Dependence of the Fermi velocity of RuMo (WC type) on pressure

At which pressure does RuMo (WC type) reach a Fermi velocity of 5.383 ×10⁵ m/s, within 0.008 ×10⁵ m/s? This is determined by calculations with rSCAN in Quantum ESPRESSO 7.5. All structures had been relaxed beforehand using r2SCAN. The data set contains runs at 0, 2.5, 5 and 7.5 GPa and at no other settings.

Run 1: 0 GPa, result 5.277 ×10⁵ m/s.

Result of the first run, at an extreme setting: too low. Settings on one side are therefore excluded, and 5 GPa is run next. It gives 5.387 ×10⁵ m/s.

That lies within the tolerance, so no further runs are made.

The interpolated setting for exactly 5.383 ×10⁵ m/s is about 4.82 GPa.